SiGe5 (P3m1): adjusting pressure to reach a chosen density

Goal: find the pressure at which the density of SiGe5 (P3m1) reaches 4.935 g/cm³, within 0.006 g/cm³. We run Tersoff calculations in LAMMPS. The only settings we can calculate are 0, 0.5, 1 and 1.5 GPa.

First run at 0.5 GPa: 4.916 g/cm³. So far the value is too low, and pressure raises the density. This points to 1 GPa as the next setting. It gives 4.946 g/cm³. Between the neighbouring settings 0.5 GPa and 1 GPa, the result passes 4.935 g/cm³, but neither run lands within the tolerance. The closest setting is 1 GPa with 4.946 g/cm³. A linear estimate places the target at roughly 0.82 GPa.